**Which share of Cl replaced by Br gives MgCl2 (single layer) the electron affinity we want?**

For MgCl2 (single layer), which share of Cl replaced by Br gives an electron affinity of 1.95 eV, within 0.02 eV? I find out by running HSE06 calculations in VASP 6.6.1. For the structures themselves I relied on a prior relaxation with PBEsol. For this exercise, runs are possible at 0, 16.7, 66.7, 83.3 and 100 % only.

Starting at 100 %, I obtain 2.07 eV. My first run already used a setting at one end of the range, and its value came out too high. That leaves only settings on one side, so I try 83.3 % next. It gives 2.00 eV. A straight line through the last two runs reaches the target at about 71 %. The nearest setting available is 66.7 %, and it gives 1.94 eV. Close enough: the search finishes here, after three runs in total.